## Finding the pressure that gives H4C8N (P-1) a wanted minimum direct gap

For H4C8N (P-1), the minimum direct gap is to be brought to 1.339 eV, within 0.009 eV, by choosing the pressure. Calculations with rVV10 in the unnamed code at different settings settle the question. Calculations are available only at 0, 0.5, 1, 1.5 and 2 GPa, so the answer has to be chosen from among these settings.

At 2 GPa, the first run gives a value of 1.259 eV. We started at one end of the available settings, and the value there is too low. Only the settings on the opposite side can help, so the next run uses 1.5 GPa and yields 1.296 eV. The linear estimate from the last two runs is about 0.92 GPa, so the next run is at the nearest available setting, 1 GPa. It gives 1.337 eV. With this result inside the tolerance, the search is finished.